Biaxial strain in the (001) plane as a handle on the volume per atom of CrOsO6 (P4/mbm)

We look for the biaxial strain in the (001) plane at which CrOsO6 (P4/mbm) has a volume per atom of 12.097 Å³, within 0.020 Å³, using PBEsol in VASP. We can run the calculations at -1, -0.5, 0, +0.5 and +1 %, and at no other settings.

We start at 0 % and obtain 11.870 Å³.

So far the result is too low, and stretching a crystal usually gives it more volume. That points to +0.5 % as the next setting. It gives 11.983 Å³.

From the last two runs, a linear estimate places the target at about +1.00 %. At +1 %, the nearest available setting, we obtain 12.097 Å³.

This meets the target of 12.097 Å³ within the tolerance, so no further runs are needed. In total the search took three runs.